The question addressed by these r2SCAN+rVV10 calculations in the unnamed code is at which share of S replaced by Se the lattice parameter a of ZnS (rock salt) equals 5.0487 Å, within a tolerance of 0.0100 Å. Runs can be performed at 0, 16.7, 50, 83.3 and 100 %, and at no settings in between.

The search begins at 50 %, with a result of 5.1736 Å. The value is above the target. Since one run alone does not indicate the direction, a second calculation follows at 16.7 %, yielding 5.0866 Å.

According to a straight line through the previous two runs, the target lies at about 2 %. At 0 %, the setting closest to this, the calculation gives 5.0429 Å. That value is close enough to the target of 5.0487 Å, and no further runs are needed.